The question is which of 12 crystals that contain indium reaches a minimum direct gap of 4.3 eV, with a tolerance of 0.1 eV. mBJ calculations in VASP test one candidate at a time. Before these calculations, all structures had been relaxed with r2SCAN.

The mean atomic mass of each candidate is already known:

| candidate | mean atomic mass (u) |
|---|---|
| Ga2InP3 (Imm2) | 58 |
| GaInH6N2F6 (Cm) | 21 |
| InTlSe2 (I4/mcm) | 119 |
| AlInHgTe2S2 (C2) | 95 |
| YSc2InN4 (P4/mmm) | 44 |
| AlIn2As3 (Imm2) | 80 |
| Ba2InSbO6 (Fm-3m) | 61 |
| Al2InSb3 (Imm2) | 89 |
| GaInAs2 (P3m1) | 84 |
| AlIn2Sb3 (Imm2) | 104 |
| AlGaIn2As4 (P-4m2) | 78 |
| AlInO3 (R3c) | 38 |

For crystals that contain indium, earlier results show that the minimum direct gap is mostly smaller when the mean atomic mass is higher, so the next candidate is chosen with that in mind. The first calculation, for AlInHgTe2S2, gives 1.6 eV. The result is too low. Next is Ga2InP3, whose mean atomic mass is lower at 58 u, and it gives 2.3 eV. Since the value is too low, GaInH6N2F6 follows, with its lower mean atomic mass of 21 u. The result is 7.8 eV. Linear estimate from the last two results: a mean atomic mass of about 45 u. The closest remaining candidate is YSc2InN4, at 44 u, giving 1.6 eV. A linear estimate puts the target near a mean atomic mass of 34 u, so AlInO3, the nearest remaining at 38 u, comes next. The result is 4.3 eV. This crystal meets the target within the tolerance, which ends the search.